For Si3Ge3N8 (Imm2), we vary the strain along [100] under uniaxial stress and calculate the volume per atom with PBE in Quantum ESPRESSO until it meets 9.37 Å³, within 0.01 Å³. We can run calculations only at 0, +0.75, +1.5 and +2.25 %.

A first run at 0 % returns 9.32 Å³.
The value so far is too low. Since stretching a crystal usually gives it more volume, the search moves to +1.5 %, which gives 9.41 Å³.
A linear estimate from the last two runs puts the target near +0.83 %. We run at +0.75 %, the closest available setting, and obtain 9.37 Å³.
The result matches the target of 9.37 Å³ within the tolerance, and the search stops after three runs.